**Shear strain between [001] and [010] required for a chosen mean nearest-neighbour distance in W5Mo3 (P2)**

Using VASP at the PBE level, we searched for the shear strain between [001] and [010] giving W5Mo3 (P2) a mean nearest-neighbour distance of 2.7096 Å, within 0.0020 Å. The settings open to us are limited to 0, +1.12, +2.25 and +3.38 %.

We started at +2.25 %, which gives 2.7227 Å. The value lies above the target, so a second point at 0 % was calculated to fix the direction. It gives 2.7470 Å.

The last two points, joined by a straight line, meet the target at about +3.5 %. We used +3.38 %, the nearest setting, which gives 2.7091 Å. That is within the tolerance of the target, so the search stops here.

The runs described above are listed below in the order in which they were carried out.

| strain (%) | mean nearest-neighbour distance (Å) |
|---|---|
| 2.25 | 2.7227 |
| 0 | 2.7470 |
| 3.38 | 2.7091 |